The band gap of 8 films with (10-11) faces is computed candidate by candidate at the r2SCAN level in the unnamed plane-wave code until a value of 3.03 eV within 0.10 eV is obtained.

Earlier calculations provide the mean nearest-neighbour distance of every candidate, and these values are collected below.

```
candidate,crystal structure,film,mean nearest-neighbour distance (Å)
Ti8Ni2O5(10-11),–,"11 Å, Ni at the surface",2.05
Sc6TeO12(10-11),R-3,11.8 Å,1.96
PtAs2(10-11),P-3m1,15.7 Å,2.48
ScInO3(10-11),R-3,13.2 Å,2.04
Pt3Ru2(10-11),R-3m,4.7 Å,2.58
Hf5N4(10-11),R-3m,5.5 Å,2.11
Ag6Au7(10-11),R-3m,4.6 Å,2.76
LiNbO3(10-11),–,"9 Å, O at the surface",1.88
```

Earlier results for films with (10-11) faces show that a larger mean nearest-neighbour distance mostly goes with a smaller band gap, and this trend is used to guide the choice of candidates.

The first candidate, Pt3Ru2(10-11), yields a band gap of 0.00 eV. Since this result is too low, a crystal with a smaller mean nearest-neighbour distance is selected next: Sc6TeO12(10-11), with 1.96 Å, which gives 3.51 eV. A linear estimate from the last two results puts the target near a mean nearest-neighbour distance of 2.04 Å. The nearest remaining candidate, ScInO3(10-11), with 2.04 Å, yields 2.84 eV. The search was concluded without a match. Based on the results obtained and the selection rule applied, the sought crystal is expected to have a mean nearest-neighbour distance between 1.96 Å and 2.04 Å, but no untried candidate falls within this interval. The closest result, 2.84 eV, was obtained for ScInO3(10-11).